At which biaxial strain in the (001) plane does the volume per atom of Si2GeN4 (Pm) come to 11.64 Å³, to within 0.03 Å³? This is answered here by MACE-MPA-0 calculations using MACE 0.3.16. No settings other than -1.5, 0, +1.5 and +3 % are available for runs.

The initial run is carried out at 0 % and gives 11.24 Å³. Because stretching a crystal usually gives it more volume, a value that is too low indicates on which side the search should continue. Accordingly, +1.5 % is tried next, and 11.45 Å³ is obtained. The last two runs, joined by a straight line, put the target at roughly +2.9 %. The run is made at +3 %, the nearest available setting, and gives 11.66 Å³. Agreement with the target within the tolerance is reached, and the search is closed, three runs having been made.